Our goal is a crystal with a band gap of 1.978 eV, within 0.100 eV, chosen from 12 crystals that contain antimony. The calculations use HSE06@PBE in GPAW, and we run them for one candidate at a time. The atomic positions and cell shapes come from an earlier relaxation with LDA. The following table gives the mean atomic mass of each candidate. These values are known before the search begins.

| candidate | structure | mean atomic mass (u) |
|---|---|---|
| GaAlSb2 | F-43m | 85.1 |
| AlGa3Sb4 | Pmm2 | 90.4 |
| Cs2Zn2Sb2SeS5 | Cm | 73.3 |
| Li3Hg2SbO6 | C2/m | 53.3 |
| SbPO5 | C2/c | 33.2 |
| CsHgSbS3 | Cmc2_1 | 91.9 |
| GaAlSb2 | Cm | 85.1 |
| GaSbO4 | P3_121 | 42.6 |
| BSb | zinc blende | 66.3 |
| Cs2Cd2Sb2SeS5 | Cm | 81.1 |
| AlSb | wurtzite | 74.4 |
| Al2SbAs | P-4m2 | 62.7 |

Let us use what is already known about crystals that contain antimony. For these crystals, earlier results show that a higher mean atomic mass mostly comes with a smaller band gap, and this helps us decide which candidate to try. Our first choice is SbPO5, and the calculation gives 4.941 eV. To bring the value down, a crystal with a higher mean atomic mass is needed. Cs2Cd2Sb2SeS5, with a mean atomic mass of 81.1 u, gives 1.839 eV. From a straight line through the two most recent results, we aim for a mean atomic mass of about 79.0 u. The nearest candidate left is AlSb, at 74.4 u, and the calculation gives 1.638 eV. The result for AlSb does not follow the rule of thumb and moves away from the target. So we should not rely on the mean atomic mass alone. The search continues. Since the value is too low, a crystal with a lower mean atomic mass is chosen next. This is BSb, with 66.3 u, and it gives 1.199 eV. Against our expectation, BSb lands further from the target. This reminds us that the mean atomic mass is not the whole story. We carry on with the search. Since the value is too low, a crystal with a lower mean atomic mass is chosen next. This is Al2SbAs, with 62.7 u, and it gives 1.449 eV. If we draw a straight line through the last two results, it reaches the target at a mean atomic mass of roughly 55.1 u. The closest remaining candidate is Li3Hg2SbO6 (53.3 u), which gives 2.029 eV. This lies close enough to 1.978 eV, so the search ends with this crystal after six runs.